One candidate at a time, LDA calculations in Quantum ESPRESSO give the band gap of 8 crystals that contain sulfur, with the aim of reaching 0.824 eV within 0.060 eV.

Earlier calculations provide the formation energy for every candidate, as listed in the table.

<table>
<tr><th>candidate</th><th>structure</th><th>formation energy (eV/atom)</th></tr>
<tr><td>Cr3Ag3Te3SeS2</td><td>Cm</td><td>-0.1342</td></tr>
<tr><td>Cd6Te3SeS2</td><td>Cm</td><td>-0.4597</td></tr>
<tr><td>MgCd4SeS4</td><td>I-4m2</td><td>-0.8113</td></tr>
<tr><td>YTaS4</td><td>P2/c</td><td>-1.5215</td></tr>
<tr><td>ZrHf3Te2S2O4</td><td>P1</td><td>-2.5138</td></tr>
<tr><td>CdHgSeS</td><td>P3m1</td><td>-0.3995</td></tr>
<tr><td>CuBSeS</td><td>I2_12_12_1</td><td>-0.3142</td></tr>
<tr><td>IrAsS</td><td>Pmn2_1</td><td>-0.6789</td></tr>
</table>

Since earlier results for crystals that contain sulfur show that those with a higher formation energy mostly have a smaller band gap, the formation energy of each candidate offered a guide to where its band gap would lie. Cd6Te3SeS2 is calculated first. Its band gap is 0.345 eV. The result is too low. Turning to a lower formation energy, the next candidate is MgCd4SeS4 (-0.8113 eV/atom), which gives 1.056 eV. The last two results, joined by a straight line, point to a formation energy of about -0.6966 eV/atom. Running IrAsS (-0.6789 eV/atom), the nearest remaining, gives 0.856 eV. This crystal is the one that was looked for, and the search ends after three runs.